### Adjusting biaxial strain in the (0001) plane to reach a target volume per atom for BAs (P6_3/mmc)

This section describes a search for the biaxial strain in the (0001) plane at which the calculated volume per atom of BAs (P6_3/mmc) equals 17.01 Å³ within 0.10 Å³. All runs used LDA as implemented in GPAW. Runs are available at -3, -1.5, 0, +1.5 and +3 % and at no other settings.

We began at 0 %, which yields 17.46 Å³. The value obtained so far is too high. Since stretching a crystal usually gives it more volume, the next run was made at −3 %, which gives 16.44 Å³. From the last two runs, a linear estimate puts the target at approximately −1.3 %. At −1.5 %, the closest available setting, the value is 16.96 Å³. This meets the target within the tolerance, and the search is therefore complete.